The search is for a crystal among 10 crystals of space group P4/mmm whose band gap is 0.62 eV within 0.09 eV. Calculations with SCAN in VASP are done for one candidate at a time. All structures were relaxed with PBEsol before these calculations were carried out.

Already known for each candidate is the mean atomic mass, as listed here:

| candidate | mean atomic mass (u) |
|---|---|
| ZrHf5N6 | 89.0 |
| Al2CoPt | 77.0 |
| ZrNbN2 | 53.0 |
| NbAlRh2 | 81.4 |
| K2TaNbO6 | 44.8 |
| KSn2BiO6 | 58.1 |
| HfNbN2 | 74.9 |
| TiAl2PbO6 | 40.5 |
| Sc3InN4 | 38.2 |
| KLaTi2O6 | 37.0 |

The choice was guided by a trend seen in earlier results for crystals of space group P4/mmm: a higher mean atomic mass mostly comes with a smaller band gap. The search begins with HfNbN2. Its band gap comes out as 0.00 eV. As the result is below the target, ZrNbN2 was chosen next for its lower mean atomic mass (53.0 u). This gives 0.00 eV. This is too low, so a crystal with a lower mean atomic mass is taken next: TiAl2PbO6, with a mean atomic mass of 40.5 u. It gives 0.68 eV. With the target of 0.62 eV matched within tolerance, the search ends at this crystal after three runs.